### Finding the right pressure for a chosen density in Zr2HfO6 (Immm)

The aim is to find the pressure that gives Zr2HfO6 (Immm) a density of 7.955 g/cm³, within 0.009 g/cm³. This is worked out with a series of calculations using PBEsol in VASP. The choice is limited to the settings that can actually be calculated, namely 0, 1.5, 3 and 4.5 GPa.

At 0 GPa, the first calculation comes out at 7.848 g/cm³.

With the current value too low, we can use a simple physical fact. Pressure raises the density. Following this, the search moves to 3 GPa and obtains 7.937 g/cm³.

That step went the right way but not far enough, so the next run is at 4.5 GPa, further on. It gives 7.980 g/cm³.

No setting hits the target. The target of 7.955 g/cm³ lies between the results for 3 GPa and 4.5 GPa, two neighbouring settings, yet neither comes within the tolerance. The closest is 3 GPa, at 7.937 g/cm³. A straight line between the two results would reach the target at about 3.6 GPa.